**Finding the biaxial strain in the (001) plane that gives TaNbP2 (Imm2) the mean nearest-neighbour distance we want**

We want to find the biaxial strain in the (001) plane at which TaNbP2 (Imm2) has a mean nearest-neighbour distance of 2.5198 Å, give or take 0.0010 Å. To get there, we run SevenNet-l3i5 in SevenNet 0.13.0. Keep in mind that the choices are -1.6, -0.8, 0, +0.8 and +1.6 %. We can't do a run at any other setting.

At 0 %, the result is 2.5344 Å.
The value so far is too high, and we know that stretching a crystal usually moves its atoms apart. That points us to -1.6 %, which gives 2.5204 Å.
That's within the tolerance of the target, so we can stop here.